To find which of 12 crystals that contain molybdenum reaches a bulk modulus of 275.76 GPa within 4.00 GPa, the candidates are calculated one after another with UPET at the PET-OMAD-S level.

Previous calculations have established the formation energy for each candidate, and the table that follows gathers these results.

| candidate | formation energy (eV/atom) |
|---|---|
| Mo3P2C (R32) | -0.4109 |
| ZrTi2Mo2N5 (C2/m) | -1.3070 |
| NbWMo5 (Fmm2) | -0.0209 |
| TiCu6Mo (Pmm2) | 0.0885 |
| NbMoB4 (P6/mmm) | -0.5485 |
| W2MoSi5Ge (Cm) | -0.4193 |
| Ta5W4Mo (P4/mmm) | -0.0942 |
| AlMoN2 (P3m1) | -0.7885 |
| ZrTiMo4N6 (P-3m1) | -0.9317 |
| TaReMoP3 (P-6) | -0.6938 |
| ZnAlRe2Mo2 (Cm) | -0.0307 |
| TiV4Mo (F-43m) | -0.0072 |

For crystals that contain molybdenum, earlier results show that the formation energy and the bulk modulus mostly move in opposite directions, with a higher formation energy usually coinciding with a lower bulk modulus, and the search made use of this.

Beginning with NbMoB4, one obtains a bulk modulus of 267.11 GPa. The value lies below the target, which points to a candidate whose formation energy is lower. For TaReMoP3, with -0.6938 eV/atom, the result is 222.59 GPa. The result for TaReMoP3 has moved away from the target, contrary to the rule of thumb, so the formation energy is evidently not all that matters. As the result falls short of the target, the search turns to a crystal with a lower formation energy, namely ZrTi2Mo2N5 (-1.3070 eV/atom), and obtains 275.21 GPa. As this result meets the target within the tolerance, this crystal is the one being looked for, and the search was complete after three runs.